To find which of 9 crystals that contain beryllium reaches a minimum direct gap of 1.482 eV within 0.100 eV, calculations with PBEsol in VASP are made candidate by candidate. The following table gives the known mean atomic mass of each candidate.

| candidate | structure | mean atomic mass (u) |
|---|---|---|
| Be2CdTe3 | C222 | 86 |
| Na2Be2SbAs | P-6m2 | 43 |
| CaBeO2 | I-42d | 20 |
| ZnBe3O4 | Pm | 20 |
| Be5SeS4 | I-4m2 | 25 |
| BeSiAs2 | I-42d | 47 |
| Mg2Zn3BeTe6 | P3m1 | 85 |
| Zn3BeSe4 | P3m1 | 65 |
| BeSnAs2 | I-42d | 69 |

The choice is guided by earlier results for crystals that contain beryllium: in these, a higher mean atomic mass mostly comes with a smaller minimum direct gap.

The search starts with CaBeO2, which gives 4.878 eV.

That is too high, so a crystal with a higher mean atomic mass comes next: Mg2Zn3BeTe6, whose mean atomic mass is 85 u. It gives 1.492 eV.

Since this is within the tolerance of the target value, this crystal is the one that was looked for, found after two runs.